## Finding the shear strain between [110] and [001] at which Li2S (antifluorite) reaches a target minimum direct gap

The aim is to find the shear strain between [110] and [001] at which Li2S (antifluorite) has a minimum direct gap of 4.239 eV, to within 0.006 eV. The runs use PBE in VASP. Keep in mind that runs are restricted to 0, +1.5, +3 and +4.5 %.

A first run at 0 % comes out at 4.267 eV. We started at the end of the range, and the result came out too high. That leaves settings on one side only. Next is +1.5 %, which gives 4.235 eV.

Close enough to the target of 4.239 eV. The search ends after two runs. An interpolation between the runs suggests that 4.239 eV is hit exactly at about +1.31 %.